### Which biaxial strain in the (001) plane brings the volume per atom of ScAlN2 (I4_1/amd) to a set value?

You vary the biaxial strain in the (001) plane for ScAlN2 (I4_1/amd) until its volume per atom comes to 10.15 Å³ within 0.02 Å³. The calculations run in SevenNet with SevenNet-0. Only the settings -0.8, 0, +0.8 and +1.6 % are available for runs.

At +0.8 %, the first calculation yields 10.26 Å³.

So far the result is too high. We know that stretching a crystal usually gives it more volume. This tells us which side to search, and the next run uses 0 %, which gives 10.15 Å³.

The value is within the tolerance, and the search ends after two runs.